Picking from oxygen-doped crystals that contain nitrogen by maximum gap near the Fermi level

Among 11 oxygen-doped crystals that contain nitrogen I want to find one with a maximum gap near the Fermi level of 1.228 eV, within 0.050 eV. The maximum gap near the Fermi level is computed with r2SCAN in VASP for one candidate after another. Here is the distance to the site's neighbours of each candidate, as found in earlier calculations.

```
candidate    crystal structure                     defect  mean distance to neighbours (Å)
ScN                   P6_3/mmc  O-doped, cell of 32 atoms                             2.22
Ca3LiMgB3N6               R-3m  O-doped, cell of 28 atoms                             1.35
YSc2N3                  I4/mmm  O-doped, cell of 30 atoms                             2.36
ScGa5N6                     R3  O-doped, cell of 24 atoms                             2.04
Sc3Al2N5                  R-3m  O-doped, cell of 40 atoms                             2.21
YSc2AlN4                    Cm  O-doped, cell of 32 atoms                             2.32
Sc5AlN6                   C2/m  O-doped, cell of 24 atoms                             2.27
ScIn5N6                     R3  O-doped, cell of 24 atoms                             2.22
YScN2                   P4/mmm  O-doped, cell of 32 atoms                             2.41
Ge5SnN8                   R-3m  O-doped, cell of 28 atoms                             2.12
ScInN2                    P2/m  O-doped, cell of 24 atoms                             2.35
```

Earlier results for oxygen-doped crystals that contain nitrogen show that those with a larger distance to the site's neighbours mostly have a smaller maximum gap near the Fermi level. I use this to guide my choice.

To begin, I calculate O-doped YSc2AlN4 and obtain a maximum gap near the Fermi level of 0.940 eV. The value falls short, so I look for a smaller distance to the site's neighbours and pick O-doped Sc3Al2N5, at 2.21 Å. Its result is 0.977 eV. Drawing a straight line through the two latest points, I expect the target at a distance to the site's neighbours of about 1.46 Å. I take O-doped Ca3LiMgB3N6, at 1.35 Å, the nearest one left, and obtain 1.262 eV. That meets the target 1.228 eV within the tolerance, so the search ends with this crystal.